## Searching among crystals of four elements for a crystal with a prescribed effective hole mass

The aim of this numerical experiment is to find, among 10 crystals of four elements, one whose effective hole mass is 2.704 mₑ within 0.060 mₑ. The effective hole mass is calculated with WC in SIESTA 5.4.2, one candidate at a time. Before these calculations, the crystal structures had been relaxed with r2SCAN. Earlier calculations provide the band gap for every candidate, and these values are collected in the table below.

```
candidate    structure  band gap (eV)
Al4Cu4Se7S        Imm2           0.90
Lu4Cu4Se7S        Imm2           1.30
Ti2GaPt2Sb       I-42d           0.71
BaAg2SnS4         I222           0.46
LaY5Nb2O14        C2/m           2.91
Al2GaIn2P5         R3m           1.15
Sr3HfTiO7         I4mm           1.83
LaLuY2O6            Pm           3.86
La3Y3Nb2O14         C2           2.85
KScSiO4           P6_3           4.45
```

The choice of candidate follows a trend seen in earlier results for crystals of four elements: where the band gap is larger, the effective hole mass is mostly larger as well. The first candidate is BaAg2SnS4, for which the effective hole mass comes out as 0.431 mₑ. Since the result lies below the target, we turn to a crystal with a larger band gap, namely LaLuY2O6 at 3.86 eV. It gives 1.032 mₑ. This is too low, so the next candidate should have a larger band gap. We choose KScSiO4, whose band gap is 4.45 eV, and obtain 2.671 mₑ. This lies within the tolerance around the target of 2.704 mₑ, so this crystal is the one sought, found after three runs.